Goal: find the share of Au replaced by Pt at which Au (fcc) has a density of 20.585 g/cm³ within 0.100 g/cm³, using EAM calculations in LAMMPS. At settings other than 0, 25, 50, 75 and 100 %, no runs can be done.

At 0 %, the first run gives 18.266 g/cm³. Starting from an extreme setting gave a value that was too low. That leaves settings on one side only, and 50 % comes next, with a result of 19.093 g/cm³. Right direction, but short of the target. Going on to 100 % gives 20.620 g/cm³. The target of 20.585 g/cm³ is met within the tolerance, and the search is complete after three runs.